The aim is to find the biaxial strain in the (11-20) plane at which SiC (P6_3mc) has a minimum direct gap of 3.081 eV, within 0.008 eV. Each run is a PBEsol calculation in GPAW. The available settings are -1.6, -0.8, 0, +0.8 and +1.6 %, and no others can be run.

At 0 %, the first value is 3.235 eV.
That is too high. One run does not show which way to go, so a second run is made at -1.6 %. It gives 3.237 eV.
The direction was wrong. Going to the other side, at +1.6 %, the calculation gives 3.081 eV.
That lies within the tolerance around the target of 3.081 eV. The search stops here.